# Finding the biaxial strain in the (100) plane that gives HfPtSe4 (P2/m) its desired density

The aim here is to find the biaxial strain in the (100) plane at which HfPtSe4 (P2/m) attains a density of 8.50 g/cm³, to within 0.02 g/cm³. The answer comes from calculations with PET-OMat-S+D3(BJ), run in UPET. Calculations are available only at the following settings: -2, -1, 0, +1 and +2 %.

An initial run is made at 0 %, and it gives 8.44 g/cm³. It is well established that stretching a crystal usually lowers its density. As the current result was too low, the setting −2 % was the sensible next choice, and it returned 8.60 g/cm³. Drawing a straight line through the last two points places the target near −0.8 %. The run is made at −1 %, the nearest possible setting, and returns 8.50 g/cm³. This meets the target within the tolerance, and three runs were needed in all.